This search looks for the strain along [0001] under uniaxial stress that brings the density of Mg2SiSnO6 (R3) to 4.768 g/cm³ within 0.006 g/cm³, using the unnamed plane-wave code with PBE+D3(BJ). Calculations are possible at 0, +1.2, +2.4 and +3.6 %, and at no other settings.

Our first setting is 0 %, which gives 4.811 g/cm³.
So far the value is too high, and stretching a crystal usually lowers its density. That points to +2.4 % as the next setting, and it gives 4.729 g/cm³.
The last two results, joined by a straight line, point to about +1.3 %. Running at the nearest available setting, +1.2 %, gives 4.769 g/cm³.
Since the value is within the tolerance, the workflow stops at this point.